The biaxial strain in the (111) plane is varied until the volume per atom of Si (diamond) equals 21.975 Å³ to within 0.080 Å³. Each run is a calculation with PBE in Quantum ESPRESSO 7.5. Runs can be carried out at 0, +1.5, +3 and +4.5 % only.

An initial calculation at +3 % yields 21.453 Å³.

The present value is too low. As stretching a crystal usually gives it more volume, the appropriate next setting is +4.5 %. The calculation at this setting gives 21.973 Å³. This is sufficiently close to 21.975 Å³, and the search concludes at this point.